The biaxial strain in the (001) plane at which the strain normal to the plane of FeCoNiPt (Pmmm) reaches −0.950 %, within 0.100 %, was determined from PBEsol calculations performed with VASP. Runs can be performed only at the settings -1, -0.5, +0.5 and +1 %, and no intermediate values are accessible.

A value of −0.514 % resulted from the initial run at +0.5 %. The value obtained so far was too high. Since a crystal that is stretched in a plane usually gets thinner across it, the search moved to +1 %, which gave −1.016 %. The deviation from the target of −0.950 % is smaller than the tolerance, and the search was stopped at this point.